## The share of In replaced by Al that gives In6As5P (Cm) a chosen estimated Vickers hardness

At which share of In replaced by Al does the estimated Vickers hardness of In6As5P (Cm) reach 4.58 GPa? A deviation of 0.10 GPa is allowed. The runs use PET-OMat-S in UPET. The settings at which a calculation may be performed are restricted to 0, 33.3, 66.7, 83.3 and 100 %.

A first calculation at 0 % gives 4.07 GPa.

An end setting was tried first, and the value was too low. The remaining settings all lie on one side of it. Next comes 33.3 %, which gives 4.61 GPa. The target is 4.58 GPa, and this is within the tolerance. We stop here.